### Thickness of a film with (10-10) faces as a control parameter for the minimum direct gap of AlN (wurtzite)

This protocol describes a search for the thickness of a film with (10-10) faces at which the minimum direct gap of AlN (wurtzite) equals 2.976 eV within 0.010 eV. All runs use PBE in CP2K. The crystal structures had been relaxed with PBEsol before these calculations. No settings other than 8.1, 10.8, 13.5 and 16.2 Å can be used for a run.

Run 1 is made at 10.8 Å. Result: 2.860 eV. Too low. To learn the direction, we make a second run at 8.1 Å, which yields 2.748 eV.

That moved away from the target, so the next run is at 13.5 Å, on the other side. Result: 2.937 eV. The last step went the right way but not far enough. We go further, to 16.2 Å, and obtain 2.978 eV. This lies within the tolerance around the target of 2.976 eV, so the search ends after four runs.